At which biaxial strain in the (0001) plane does the density of TiCdN2 (R-3m) come to 6.811 g/cm³, within 0.010 g/cm³? This is answered with calculations in UPET, using PET-OMat-S. The available settings are limited to -0.8, 0, +0.8 and +1.6 %.

The first run is at +1.6 %. It gives 6.599 g/cm³. At this point the value is too low. The relevant fact is that stretching a crystal usually lowers its density. This points to +0.8 % as the next setting. The run gives 6.673 g/cm³. A straight line through the two latest runs suggests about -0.69 %. The run is made at -0.8 %, the closest available setting. It gives 6.814 g/cm³. The result falls inside the tolerance. The search is complete.